## Identifying a crystal with a prescribed minimum direct gap among crystals that contain boron

Calculations with LDA in Quantum ESPRESSO are used to find, among 13 crystals that contain boron, a crystal with a minimum direct gap of 4.105 eV, within 0.300 eV. The candidates are treated one at a time. Structural relaxation had been carried out beforehand with PBEsol, and the resulting structures were used without further change.

The following table lists the known mean atomic mass of each candidate.

| candidate | mean atomic mass (u) |
|---|---|
| YSc3B4O12 (R32) | 23.0 |
| BN (wurtzite) | 12.4 |
| AlIn2BN4 (Pm) | 40.4 |
| YBO3 (cubic perovskite) | 29.5 |
| Al2BN3 (P3m1) | 17.8 |
| AlBAsN (R3m) | 31.7 |
| Al2InBN4 (Cm) | 29.5 |
| BPO4 (P3_121) | 17.6 |
| GaBP2 (P3m1) | 35.6 |
| Al3BAs2P2 (P3m1) | 37.9 |
| Al2BAs3 (P3m1) | 48.3 |
| Al3BAs2P2 (Pmm2) | 37.9 |
| Al2BP3 (P3m1) | 26.3 |

In selecting candidates, use is made of the observation, based on earlier results for crystals that contain boron, that a higher mean atomic mass is mostly associated with a smaller minimum direct gap.

For BPO4, the first crystal considered, the minimum direct gap comes out as 7.171 eV. Since the result exceeds the target, the next candidate is chosen with a higher mean atomic mass. This is YBO3, with a mean atomic mass of 29.5 u, and its calculation yields 3.841 eV. The deviation from the target lies within the tolerance. This crystal is accordingly the one sought, found after two runs.